Goal: one of 14 crystals that contain tungsten with a density of 12.68 g/cm³, within 0.40 g/cm³. Candidates are calculated singly with PBEsol in Quantum ESPRESSO. The mean atomic mass of all candidates is known beforehand. It is given in the following table.

| candidate | structure | mean atomic mass (u) |
|---|---|---|
| TiWSeS | P3m1 | 86 |
| NbW7 | P-4m2 | 172 |
| VW | I4_1/amd | 117 |
| HfWO4 | P2_1/c | 71 |
| AlWN2 | P3m1 | 60 |
| ZrWN2 | P-3m1 | 76 |
| WP | I4_1md | 107 |
| Sr2MgWO6 | Fm-3m | 48 |
| NiW2 | fluorite | 142 |
| TiVWSi6 | P2 | 50 |
| TiCo4W | F-43m | 78 |
| WMoC2 | P3m1 | 76 |
| VWSi2C4 | P3m1 | 42 |
| TiAlW | Fmm2 | 86 |

For crystals that contain tungsten, earlier results link a higher mean atomic mass to a higher density in most cases. I pick candidates with this in mind. For VW, the first candidate, the density comes out as 13.55 g/cm³. Above the target. A crystal with a lower mean atomic mass comes next, TiWSeS with 86 u, giving 9.41 g/cm³. Drawing a straight line through the last two points, I expect the target near a mean atomic mass of 110 u. I take WP, at 107 u the nearest one left, and get 12.49 g/cm³. The result lies within the tolerance, so this crystal is the one sought.